Calculations with GFN1-xTB in tblite were used to find at which biaxial strain in the (001) plane the mean nearest-neighbour distance of B2AsN (P-4m2) came to 1.8002 Å, within 0.0020 Å. The available settings were limited to -2, -1, 0, +1 and +2 %, and no runs were made at other values.

A first calculation at 0 % yielded 1.7892 Å.

It was known that stretching a crystal usually moves its atoms apart. As the value was too low, +2 % was chosen next, and it gave 1.8103 Å.

From the last two runs, a linear estimate placed the target at roughly +1.0 %. The nearest setting available was +1 %, which gave 1.7997 Å.

This lay within the tolerance, and no further settings were tried.